The task was to find, among 12 crystals that contain platinum, one whose density was 8.34 g/cm³ within 0.30 g/cm³. Candidates were calculated one at a time with PBE in VASP 6.6.1. For guidance, the mean atomic mass was already available for every candidate, as listed.

```
candidate	mean atomic mass (u)
Fe2Pt (CdI2 type)	102.26
Fe3Ni5Pt2 (C2/m)	85.12
TiZn2Pt (Heusler)	93.43
Al5CoNiPt2Ru (Amm2)	74.38
FeCoNiPt (Pmmm)	92.14
Li2Pd7Pt7 (Cm)	132.77
Mg6AuPt (P-6m2)	67.23
AlCu2Pt2 (I4/mmm)	108.85
PtRu5 (Pmmm)	116.74
Ti4Ni3PtSi4 (P-43m)	56.25
Al3CoNiPt (P4mm)	65.61
Sc5PtSb3 (P6_3/mcm)	87.24
```

Among crystals that contain platinum, earlier results had shown that the density was mostly higher where the mean atomic mass was higher. We used this to pick candidates.

The first candidate was Li2Pd7Pt7, with a density of 14.71 g/cm³. The result was above the target, so Fe3Ni5Pt2 came next, at a lower mean atomic mass of 85.12 u. It gave 11.49 g/cm³. To bring the value down, we picked Al3CoNiPt, with a lower mean atomic mass of 65.61 u, and obtained 8.50 g/cm³. This was the crystal the search had been looking for, found after three runs.